## Search of crystals that contain aluminium for a set value of transverse speed of sound

This section records a search among 14 crystals that contain aluminium for one with a transverse speed of sound of 3.7 km/s, with a tolerance of 0.1 km/s. Candidates are calculated one after another with PET-MAD-S 1.6 using UPET 0.3.1. The search is guided by the mean atomic mass, known for all candidates and given below.

```
candidate       structure  mean atomic mass (u)
Al2GaAs2N            P3m1                  47.9
Mg10Al3Cd              Cm                  31.2
Zn3Al3Sb2AsSe3         Cm                  69.4
AlAg6Bi              Pmm2                 110.4
Al5As3P2             Imm2                  42.2
GaAlSb2             P-4m2                  85.1
AlIn2AsP2              Cm                  65.6
Al2Ga2P3N              Cm                  37.5
TiAlWC              P-3m1                  67.7
Al3Ga4As7             R3m                  63.2
Ti2Al3C4         P6_3/mmc                  25.0
AlGa4Bi5              I-4                 135.1
AlGaRh2             P-3m1                  75.6
AlGaSbP              P3m1                  62.4
```

The choice is guided by earlier results for crystals that contain aluminium: within that group, those with a higher mean atomic mass mostly show a lower transverse speed of sound. The search starts with AlIn2AsP2, which gives 2.8 km/s. That falls short, so the next candidate is Al5As3P2, with a lower mean atomic mass of 42.2 u. The calculation gives 3.7 km/s. This crystal matches the target within the tolerance and is the one sought.